Which of these 10 crystals that contain copper reaches a formation energy of −1.1349 eV/atom? A miss of up to 0.0400 eV/atom is allowed. We compute the formation energy of one candidate after another, using r2SCAN in the unnamed code. We start from known values. Earlier calculations give the mean nearest-neighbour distance listed here for each candidate.

\begin{tabular}{lr}
\hline
candidate & mean nearest-neighbour distance (Å) \\
\hline
Al8NiCuW2 (P4/mmm) & 2.555 \\
Mn3CuO4 (Fmmm) & 1.941 \\
NaLiCu2O2 (Immm) & 1.918 \\
Al2CuRh (P3m1) & 2.506 \\
Cu2AgSb (P-6m2) & 2.552 \\
ZrTiCu (I4mm) & 2.723 \\
TiAlCu (half-Heusler) & 2.502 \\
Al8Ni2CuAgPt4 (Imm2) & 2.563 \\
Cu2Pt (cubic Laves) & 2.510 \\
Sc3HfCu8 (R3m) & 2.596 \\
\hline
\end{tabular}

Among crystals that contain copper, a larger mean nearest-neighbour distance mostly goes with a higher formation energy. We use this to choose the next candidate.

We begin with Cu2AgSb. It gives 0.1913 eV/atom. Too high. The next candidate should have a smaller mean nearest-neighbour distance. We take NaLiCu2O2 (1.918 Å), which gives −1.1557 eV/atom. This crystal meets the target of −1.1349 eV/atom. The search is complete.